The question is at which biaxial strain in the (001) plane the strain normal to the plane of SiO2 (rutile) reaches -1.0 %, within 0.1 %. We answer it with PBE calculations in the unnamed plane-wave code. The runs can only be carried out at the following settings: -2, -1, +1 and +2 %.

The starting point is -1 %, with a result of 0.5 %. Known from physics: a crystal that is stretched in a plane usually gets thinner across it. With the current value too high, the search moves to +1 % and obtains -0.5 %. A straight line through the two latest points gives about +2.0 %. We run the nearest available setting, +2 %, and get -1.0 %. Since this value is within the tolerance, we stop here, after three runs.